Among 9 films that contain selenium, we look for one whose ionisation energy equals 4.14 eV within 0.03 eV. SIESTA calculates the ionisation energy at the PBE level for one candidate at a time. These calculations use structures previously relaxed with PBEsol.

Earlier calculations give the band gap of each candidate, as listed below.

| candidate | crystal structure | film | band gap (eV) |
|---|---|---|---|
| Ag8SeO3(111) | – | 11 Å, Se at the surface | 0.7 |
| Bi2SeO2(101) | I4/mmm | 3.7 Å | 1.7 |
| Cd2Pb3Te4Se(11-20) | R-3m | 4.4 Å | 1.2 |
| ScTlSe2(11-20) | R-3m | 5.8 Å | 0.5 |
| Pb6SeS5(010) | C2/m | 12.6 Å | 1.0 |
| Pb5Te4Se(11-20) | R-3m | 9.0 Å | 0.9 |
| Zn2SeS(100) | Pmn2_1 | 7.8 Å | 2.8 |
| Ca4Sb2Se(11-20) | P-6m2 | 7.4 Å | 0.8 |
| GeSb2Te2Se2(0001) | R-3m | 13.0 Å | 0.5 |

For films that contain selenium, earlier results link a larger band gap to a higher ionisation energy in most cases, and the search follows this trend.

Starting with Pb5Te4Se(11-20), we obtain 4.62 eV. That is too high, so the next candidate has a smaller band gap: ScTlSe2(11-20), at 0.5 eV. It gives 4.15 eV. This crystal fits the target of 4.14 eV, and the search stops here.